**Searching crystals of space group Cm for a target minimum direct gap**

This search looks among 10 crystals of space group Cm for one whose minimum direct gap equals 2.1 eV, within 0.1 eV. Candidates are calculated one after the other with rev-vdW-DF2 in CP2K.

Before the search begins, the formation energy of each candidate is taken from earlier calculations and listed in the table that follows.

```
candidate   formation energy (eV/atom)
ScAl4GaN6                        −1.48
Mo4Te7S                          −0.26
WMo3Te6Se2                       −0.27
YScAl4N6                         −1.67
ScAl4InN6                        −1.39
Sn5Se7S3                         −0.35
YAl2Ga3N6                        −1.03
W2Te3S                           −0.20
NbReSe2S2                        −0.86
W4Te7S                           −0.07
```

Among crystals of space group Cm, a higher formation energy has mostly gone with a smaller minimum direct gap in earlier results. This trend guides the choice of candidates. The first crystal to be calculated is YScAl4N6, and the result is 2.8 eV. The last result exceeds the target, so ScAl4InN6 is calculated next, with a higher formation energy of −1.39 eV/atom. It gives 2.9 eV. The result for ScAl4InN6 moved away from the target, against the rule of thumb, so the formation energy is not all that decides the outcome. The search continues. Since the value is too high, a candidate with a higher formation energy is chosen next. This is NbReSe2S2, whose formation energy is −0.86 eV/atom, and its result is 1.2 eV. By a straight line through the two latest results, the target lies near a formation energy of −1.14 eV/atom. So next is YAl2Ga3N6, at −1.03 eV/atom: 2.1 eV. The search is complete after four runs, because this crystal matches the target within the tolerance.